This search looked for a crystal among 10 crystals of two elements whose volume per atom was 11.4 Å³ to within 1.0 Å³. Each candidate was calculated separately with BLYP in the unnamed plane-wave code.

Each candidate is listed below with its mean atomic mass, which was known before the search.

```json
[
  {"candidate": "PbTe (CsCl type)", "mean atomic mass (u)": 167.4},
  {"candidate": "ZnNi (P4/mmm)", "mean atomic mass (u)": 62.0},
  {"candidate": "LaSb (rock salt)", "mean atomic mass (u)": 130.3},
  {"candidate": "AlNi (CsCl type)", "mean atomic mass (u)": 42.8},
  {"candidate": "SnS (zinc blende)", "mean atomic mass (u)": 75.4},
  {"candidate": "HfO2 (fluorite)", "mean atomic mass (u)": 70.2},
  {"candidate": "SiC (wurtzite)", "mean atomic mass (u)": 20.0},
  {"candidate": "ScS (rock salt)", "mean atomic mass (u)": 38.5},
  {"candidate": "SrCd (CsCl type)", "mean atomic mass (u)": 100.0},
  {"candidate": "LaBi (rock salt)", "mean atomic mass (u)": 173.9}
]
```

The choice was guided by earlier results for crystals of two elements: in most of them, a higher mean atomic mass came with a larger volume per atom. The first calculation, for LaSb, gave 37.2 Å³. Since the last result exceeded the target, ScS was tried next, as its mean atomic mass of 38.5 u was lower. It gave 18.7 Å³. To bring the value down toward the target, SiC was taken next for its lower mean atomic mass of 20.0 u. The result was 10.7 Å³. Its result lay close enough to the target of 11.4 Å³, so this was the crystal that was looked for.